The aim is to find the share of Bi replaced by Ge at which the lattice parameter c of Bi7Sb (R3m) comes to 12.27 Å, within 0.01 Å, using MACE-MPA-0 calculations in MACE. Calculations can be carried out only at the following settings: 0, 3.57, 7.14 and 14.29 %.

The search starts at 0 %, which gives 12.47 Å. With the first run at the end of the available range and its result too high, all remaining candidates lie on one side. 7.14 % is tried next and gives 12.35 Å. From a linear estimate through the last two runs, the target lies near 11.9 %. The run at 14.29 %, the closest available, gives 12.27 Å. Here the result falls within the tolerance, which concludes the search.